Which of the crystals that contain aluminium has the wanted longitudinal speed of sound

The aim was to find, among 10 crystals that contain aluminium, one whose longitudinal speed of sound is 8.7 km/s to within 0.2 km/s, calculating candidates one after another with PET-OMAD-S in UPET 0.3.1.

For each candidate the mean nearest-neighbour distance is already known from earlier calculations:

```
candidate       structure  mean nearest-neighbour distance (Å)
Al2PN               P-4m2                               2.0587
ZnAl2Se4              I-4                               2.4130
Al3BP4              P-43m                               2.1584
Al6As5N              P31m                               2.2246
Li4Al4Si3Ge         P-43m                               2.5542
Al4Ni3Pt            Im-3m                               2.5337
AlCuAg       half-Heusler                               2.5255
ScAl2BiN4            R-3m                               2.1590
Al2In2SbAs3          Amm2                               2.5427
AlIn6As7            I-4m2                               2.6019
```

For crystals that contain aluminium, earlier results show a lower longitudinal speed of sound mostly where the mean nearest-neighbour distance is larger, so this trend guides the search.

The search began with Al2In2SbAs3, with a result of 4.3 km/s. The result is under the target, so the next choice was Al2PN, with its smaller mean nearest-neighbour distance of 2.0587 Å. It gives 8.7 km/s. This lies within the tolerance around the target of 8.7 km/s, so this crystal is the one sought, found after two runs.